**Crystals of space group P2/m: selection by formation energy**

Goal: among 12 crystals of space group P2/m, find one with a formation energy of -1.38 eV/atom, within 0.06 eV/atom. Formation energy is calculated one candidate at a time with PBEsol in VASP 6.6.1. Known mean atomic mass for each candidate:

```
candidate,mean atomic mass (u)
YSc2AlN4,33
YSc4BN6,30
Mg2ZnCd3Se6,77
Ru3WO8,51
CoCuAu2Sn4,124
ZrHfTiN3,60
Al6Cu4IrRu,59
Fe2NiRu,68
Ni5Si3Ge2,52
In2Au3Pd2Ge3,125
GaCdSe2Br,84
MgCo3O4,33
```

For crystals of space group P2/m, a higher mean atomic mass has mostly gone with a higher formation energy in earlier results. That trend steers the selection.

Run 1, Mg2ZnCd3Se6: -0.69 eV/atom. Result too high. Next candidate Ru3WO8, mean atomic mass 51 u, lower than before. Result -1.38 eV/atom. This crystal meets the target within tolerance. The search stops here.